This search looks for the share of Ga replaced by Al that gives Ga2SbAs (P3m1) a volume per atom of 25.69 Å³, within 0.02 Å³. Each run is a calculation with PBEsol in VASP. Runs were possible at a fixed set of values, namely 0, 12.5, 50, 75 and 100 %.

The first run, at 0 %, gives 25.59 Å³.

The first result, from an end of the range, was too low. All remaining settings lie on one side of it. The next choice is 12.5 %. That run returns 25.69 Å³.

It lies within the tolerance of the target. No further run is needed.